Finding the thickness of a film with (10-10) faces that gives ZnTe (wurtzite) a chosen ionisation energy

This search looks for the thickness of a film with (10-10) faces that gives ZnTe (wurtzite) an ionisation energy of 5.950 eV, to within 0.010 eV. Each run is an HSE06@PBE calculation in GPAW 26.7.0. Structure relaxation was done earlier, with PBE. Runs can be made at 3.8, 7.5, 11.3 and 15.1 Å only.

At 11.3 Å, the first result is 5.698 eV.
This lies below the target. To find the direction, a run at 3.8 Å follows. It yields 5.945 eV.
The value is within the tolerance of the target, so the search stopped.